Screening crystals that contain beryllium for a chosen maximum zone-centre phonon frequency without LO shift

Here the question was which of 8 crystals that contain beryllium reaches a maximum zone-centre phonon frequency without LO shift of 571.75 cm⁻¹, to within 6.00 cm⁻¹. The candidates were done one after another with PET-MAD-S 1.6 in UPET. Here is the volume per atom of each candidate, taken from earlier calculations:

<table>
<tr><th>candidate</th><th>structure</th><th>volume per atom (Å³)</th></tr>
<tr><td>Zn2BeSeS2</td><td>P3m1</td><td>18.855</td></tr>
<tr><td>BeO</td><td>zinc blende</td><td>6.827</td></tr>
<tr><td>BeSe</td><td>zinc blende</td><td>17.215</td></tr>
<tr><td>BeTe</td><td>zinc blende</td><td>22.657</td></tr>
<tr><td>Be3Cd4Te6Se</td><td>Cm</td><td>28.309</td></tr>
<tr><td>BeS</td><td>zinc blende</td><td>14.431</td></tr>
<tr><td>K2Be2SbAs</td><td>P-6m2</td><td>25.262</td></tr>
<tr><td>Mg2BeCd4Se7</td><td>R3m</td><td>26.405</td></tr>
</table>

Earlier results for crystals that contain beryllium show that those with a larger volume per atom mostly have a lower maximum zone-centre phonon frequency without LO shift. That gives a sensible way to choose which candidate to try.

Starting with BeSe, the calculated maximum zone-centre phonon frequency without LO shift is 504.02 cm⁻¹. That is too low, so the next candidate should have a smaller volume per atom: BeS, with a volume per atom of 14.431 Å³. It gives 568.80 cm⁻¹. This crystal is the answer, since its result is within the tolerance of the target.